# Strain along [100] under uniaxial stress required for a chosen uniaxial stress in TiNbN2 (C2/m)

The aim is to find the strain along [100] under uniaxial stress at which TiNbN2 (C2/m) has a uniaxial stress of -6.4 GPa to within 0.7 GPa, using LDA in the unnamed plane-wave code. Only -1.6, -0.8, +0.8 and +1.6 % can be used as settings for the runs.

At -0.8 % the result is -3.3 GPa.

The current value is too high. As more stretching needs more tensile stress, -1.6 % is the sensible next step, and it gives -6.7 GPa.

This is close enough to -6.4 GPa, and the search ends after two runs.